### The formation energy across crystals of space group R-3m that contain platinum and the search for a target value

Among 13 crystals of space group R-3m that contain platinum, we look for a formation energy of -0.61 eV/atom, allowing a tolerance of 0.04 eV/atom. The formation energy is computed with r2SCAN in VASP, one candidate at a time.

The mean nearest-neighbour distance of each candidate is known from earlier calculations and is listed in the following table.

```
candidate   mean nearest-neighbour distance (Å)
TiPt                                     2.7437
Co4Cu3PtO8                               1.8856
Sr2PdPt3                                 2.9239
KPt2S3                                   2.5048
PtIr                                     2.7475
PdPt                                     2.7664
MgPt                                     2.7102
NbPt                                     2.8401
PtGeO2                                   2.0415
Li3Fe3PtO8                               2.0569
NaPt2S3                                  2.4557
PtRh                                     2.7353
BaPt4O8                                  2.0987
```

Earlier results for crystals of space group R-3m that contain platinum show a tendency for the formation energy to be higher when the mean nearest-neighbour distance is larger. This is used to guide the selection. The first candidate is PdPt, with a formation energy of -0.05 eV/atom. Because this is too high, the search moves to NaPt2S3, a crystal with a smaller mean nearest-neighbour distance of 2.4557 Å. Its result is -0.74 eV/atom. The last two results define a straight line that reaches the target at a mean nearest-neighbour distance of about 2.5142 Å. The nearest candidate still available is KPt2S3, with 2.5048 Å, and its result is -0.82 eV/atom. The result for KPt2S3 moved away from the target, against the rule of thumb, so the mean nearest-neighbour distance is not all that counts. The search continues. Since the result is too low, the next candidate should have a larger mean nearest-neighbour distance. We choose MgPt, with 2.7102 Å, and obtain -0.61 eV/atom. This crystal is therefore the one that was sought, and the search ends after four runs.